The task is to find the strain along [110] under uniaxial stress that puts the volume per atom of SnO2 (rutile) at 12.702 Å³, with a tolerance of 0.010 Å³. We calculate with PET-OMat-S, using UPET 0.3.1. The available settings are -0.8, 0, +0.8 and +1.6 %. There are no runs at any other setting.

The first run is at 0 % and gives 12.627 Å³. Current value: too low. The physics says that stretching a crystal usually gives it more volume, so the next setting is +0.8 %, and it yields 12.704 Å³. This lies within the tolerance of the target, and the search is done.